Finding the strain along [11-20] under uniaxial stress that gives WSe2 (P6_3/mmc) a chosen volume per atom

The aim is to find the strain along [11-20] under uniaxial stress giving WSe2 (P6_3/mmc) a volume per atom of 18.98 Å³, accurate to 0.02 Å³. Each run is a GFN1-xTB calculation in tblite. Only the settings 0, +1, +2 and +3 % are available for runs.

At 0 %, the first value obtained is 18.85 Å³.

As stretching a crystal usually gives it more volume, and the result so far is too low, +1 % is tried next. It yields 18.99 Å³. That is within the tolerance, and the search is complete.